# Pressure and the minimum direct gap of Al4TeSeS2 (P3m1)

Calculations with LAK in VASP 6.6.1 are used to identify the pressure that brings the minimum direct gap of Al4TeSeS2 (P3m1) to 2.129 eV, within 0.006 eV. Structural relaxation preceded these calculations and was performed with r2SCAN+D3(BJ). Calculations can be performed only at the following settings: 0, 1.5, 3 and 6 GPa.

The starting point is 0 GPa, which gives 2.011 eV. At the limit of the range the value obtained was lower than required. The search therefore moves inward to 1.5 GPa, for which the calculation gives 2.047 eV.

A straight line fitted to the last two values meets the target at approximately 4.9 GPa. The run at 6 GPa, the setting closest to this estimate, returns 2.131 eV. This agrees with the target within the tolerance, so no further calculation is required.